The aim is to find the pressure that brings the lattice parameter c of LaY (WC type) to 5.46 Å, within a tolerance of 0.01 Å. The calculations are carried out with LDA in GPAW 26.7.0. It should be recorded that runs were possible at 0, 2, 4 and 8 GPa and at no other settings.

The series began at 0 GPa, with a result of 5.72 Å. The present result is too high, and because pressure usually shortens the lattice parameters, the appropriate side of the range is clear. The next run, at 4 GPa, returned 5.57 Å.

A straight line through the last two runs reaches the target at about 6.9 GPa. The nearest available setting, 8 GPa, gave 5.46 Å. This result falls within the accepted tolerance around the target of 5.46 Å. No further setting was tested.